For InSe (R3m) I looked for the biaxial strain in the (0001) plane that gives a minimum direct gap of 0.171 eV, accepting a deviation of up to 0.030 eV. The calculations were done with LDA in GPAW. The crystal structures were relaxed beforehand with r2SCAN+D3(BJ). The settings open to me are -3, -2, -1 and 0 %. Nothing in between can be run.

Starting point: -2 %, with a result of 0.549 eV. The result lies above the target. To see which way the value moves, I made a second run at -1 %. It comes out at 0.360 eV. The straight line through the last two results meets the target at about 0.0 %. At 0 %, the closest setting, the result is 0.173 eV. That meets the target within tolerance. I ended the search after three runs.

Below is a summary of each run mentioned so far, kept in the order they were made.

```
strain (%)  minimum direct gap (eV)
-2                            0.549
-1                            0.360
0                             0.173
```